This search looks among 13 crystals of four elements for one with a band gap of 5.68 eV, within 0.20 eV. Candidates are calculated one by one with HSE06 in VASP 6.6.1. Before these calculations, the structures had been relaxed with PBEsol. The table below gives the mean atomic mass of each candidate, which is already known.

```
candidate,structure,mean atomic mass (u)
AlInSbP,Pmm2,73.63
Sr2NbRuO6,P4/mcc,46.52
Na2MgC2O6,R-3,17.30
AlGaCu2O4,C2/m,35.97
Cd3Hg2SeS4,R3m,94.56
InSbTe2S,Cm,104.77
HfTi2SnO8,P2,43.41
TaNbCu6Se8,P-42m,80.43
Mg3Zn2HgO6,C2,41.69
ScAl2Ga3N6,P31m,32.68
K8TiPbO8,P1,38.66
ZnSi2GeO7,C2,27.83
TiMnRhGe,F-43m,69.59
```

We choose candidates using a trend in earlier results for crystals of four elements. In these, the band gap is mostly smaller when the mean atomic mass is higher.

We start with InSbTe2S, which gives 0.00 eV.

The value falls short of the target. ScAl2Ga3N6, whose mean atomic mass is lower at 32.68 u, is calculated next. It gives 4.10 eV.

Since the value is too low, we move to a lower mean atomic mass. The candidate is Na2MgC2O6 (17.30 u), which gives 6.50 eV.

Joining the last two results by a straight line points to a mean atomic mass near 22.55 u. ZnSi2GeO7 is nearest among those left, with 27.83 u, and gives 5.65 eV.

The value fits the target within the tolerance. The search ends after four runs.